I looked for the thickness of a hydrogen-capped film with (001) faces that brings the minimum direct gap of SiGe (Pmma) to 1.72 eV, within 0.06 eV, using LDA in Quantum ESPRESSO 7.5. The calculations can only be done at 5.5, 11, 16.5 and 22 Å. Any answer has to come from that set.

At 11 Å, the first calculation comes out at 0.97 eV.

That falls short of the target. To find the direction, the second run is at 5.5 Å, giving 1.69 eV.

That sits within the tolerance of the target, so no further runs are needed. Total: two runs.